The aim of this search is a maximum zone-centre phonon frequency without LO shift of 322.25 cm⁻¹ within 20.00 cm⁻¹ among 12 crystals of space group I-4. The maximum zone-centre phonon frequency without LO shift of each candidate was calculated individually with SevenNet-l3i5 in SevenNet. From earlier calculations, I have the following values of bulk modulus for the candidates.

| candidate | bulk modulus (GPa) |
|---|---|
| Sc2CdO4 | 67.5 |
| SiGePb2O8 | 107.0 |
| Sn9C | 44.5 |
| LiGa2CuSe4 | 44.0 |
| ScAlCdTe4 | 22.1 |
| AlGaCdTe4 | 24.2 |
| MgBePb2As4 | 50.5 |
| YGaIn2N4 | 136.5 |
| YNbSi2O8 | 209.1 |
| Ga2CuAuSe4 | 56.8 |
| YMg4NbO8 | 80.8 |
| AlTlCdTe4 | 22.8 |

In earlier results for crystals of space group I-4, the ones whose bulk modulus is higher mostly have a maximum zone-centre phonon frequency without LO shift that is higher. This trend, which I apply only within crystals of space group I-4, guided the choice.

The maximum zone-centre phonon frequency without LO shift of Sc2CdO4, the first candidate, is 666.93 cm⁻¹. The value is above the target. Moving to a lower bulk modulus, I calculated ScAlCdTe4, whose bulk modulus is 22.1 GPa, and found 299.16 cm⁻¹. The last two results, joined by a straight line, point to a bulk modulus of about 25.0 GPa. Among those left, AlGaCdTe4 is closest, at 24.2 GPa. It yields 303.47 cm⁻¹. The search therefore ends here, with this crystal as the one sought.